**Tuning the lattice parameter c of GaIn2As3 (Imm2) by share of In replaced by Al**

At which share of In replaced by Al does GaIn2As3 (Imm2) have a lattice parameter c of 4.210 Å, within 0.010 Å? This is determined with r2SCAN calculations in the unnamed plane-wave code. The answer must come from runs at 0, 25, 50, 75 and 100 %, since these are the only settings that can be computed.

At 100 %, the result is 4.014 Å.

The opening run at the end of the available range fell short of the target. With one side excluded, 75 % is tried next. It gives 4.061 Å.

Right direction, too short a step. At 25 % the result is 4.156 Å.

Not far enough yet. A run further on, at 0 %, gives 4.205 Å.

The result lies within the tolerance, and no further runs are needed.